Objective: a density of 6.297 g/cm³ ± 0.030 g/cm³ for MgIn2O4 (spinel), reached by adjusting the pressure. Method: MACE-MPA-0, run in MACE. The search is confined to 0, 5, 10 and 15 GPa, since runs are possible at these settings only.

At 0 GPa, the first calculation yields 5.727 g/cm³. The result so far is too low, and pressure raises the density. On that basis the search continues with 5 GPa, which returns 5.942 g/cm³.

A straight line through the two latest points meets the target near 13.3 GPa, so 15 GPa is chosen. Result: 6.287 g/cm³. The search ends here, since the result is close enough to the target. Total: three runs.

Below is the complete list of runs, in the order in which they were performed.

| pressure (GPa) | density (g/cm³) |
|---|---|
| 0 | 5.727 |
| 5 | 5.942 |
| 15 | 6.287 |